# The effective hole mass of crystals of space group Pm and the search for a target value

The search is among 12 crystals of space group Pm. The target is an effective hole mass of 1.92 mₑ, within 0.07 mₑ. Calculations are made singly, with PBE in CP2K 2026.2. A separate method, r2SCAN, was used earlier to relax the structures.

Earlier work provides band gap for each candidate, as listed in the following table.

| candidate | band gap (eV) |
|---|---|
| SiGe2SnO8 | 1.7 |
| Mg3Zn2Cd3S8 | 1.9 |
| Cd4Te2SeS | 0.6 |
| Mg3Zn5Se8 | 1.7 |
| Mg3Zn2Cd3Te8 | 1.1 |
| YScAlN3 | 0.6 |
| ZrHfSnPb3O9 | 2.7 |
| Mg3Zn2Cd3Se8 | 1.2 |
| La3Y3Ta2O14 | 3.6 |
| Al7Ga2InSb6As4 | 0.4 |
| La3Y3Nb2O14 | 3.0 |
| ZrSiGe2O8 | 1.5 |

Earlier results for crystals of space group Pm show that those with a larger band gap mostly have a larger effective hole mass. This is used to guide the choice.

First, Mg3Zn2Cd3Te8 is calculated. The result is 0.26 mₑ. Too low a value is found. Next comes La3Y3Ta2O14, whose band gap is larger, at 3.6 eV. The result is 1.94 mₑ. This crystal is accordingly the one looked for, and no further crystals are examined.